The task: find the biaxial strain in the (001) plane at which Si6Ge5Sn5 (Cm) has a volume per atom of 26.81 Å³, within 0.04 Å³. We use PET-OMat-S in UPET for each run. The calculations can be done at 0, +0.75, +1.5 and +2.25 %. No other settings are available.

The first try is at +0.75 %, and it gives 26.28 Å³.

The last value was too low. Since stretching a crystal usually gives it more volume, the right move is toward +2.25 %. The result there is 26.83 Å³. The search ends here, after two runs, since this result meets the target within the tolerance.